# Bi2Sb2Te3Se3 (Pm): setting the band gap by changing the biaxial strain in the (001) plane

For Bi2Sb2Te3Se3 (Pm), the biaxial strain in the (001) plane is changed until the band gap is 0.267 eV, within 0.007 eV. All runs are done with r2SCAN+rVV10 in VASP. These calculations start from structures relaxed with a different method, PBE+D3(BJ). Only the values -1.5, -1, -0.5 and 0 % can be sampled in the calculations.

We start at 0 %. The result is 0.226 eV. Run one used the outermost setting, and the value came out too low. The remaining settings are all on one side. The search moved to -0.5 %. This run gave 0.272 eV. This is within the tolerance of the target. The search ends here.